Locating the biaxial strain in the (001) plane at which CsPbBr3 (Pnma) attains a required volume per atom

To identify the biaxial strain in the (001) plane giving a volume per atom of 35.7 Å³ (tolerance 0.1 Å³) for CsPbBr3 (Pnma), we performed PET-OMAD-S calculations in UPET 0.3.1 at several settings. Runs are available at -2.4, -1.2, 0, +1.2 and +2.4 % and at no other settings.

Starting at 0 %, we obtain 36.6 Å³. Given that stretching a crystal usually gives it more volume, and that the value found so far is too high, the search continues at -2.4 %. The result there is 35.7 Å³. With the target of 35.7 Å³ now matched within the tolerance, the search ends after two runs.